Using the unnamed code and PBEsol, we look for the pressure at which the calculated minimum direct gap of HgS (P3_221) equals 1.08 eV, allowing a deviation of 0.04 eV. The calculations in this exercise can only be run at the following settings: 0, 0.3, 0.7, 3 and 5 GPa.

As a starting point we take 0 GPa, and the result is 1.26 eV. Since the first run already sat at an end of the range and came out too high, the search can only move the other way. 0.7 GPa gives 1.15 eV. The last step went in the right direction but not far enough, so we go on to 3 GPa, which gives 0.97 eV. At this point the search stops without success: the settings 0.7 GPa and 3 GPa are adjacent, their results bracket the target of 1.08 eV, and both lie outside the tolerance. The nearest result belongs to 0.7 GPa and is 1.15 eV. A straight line through the two points crosses the target near 1.59 GPa.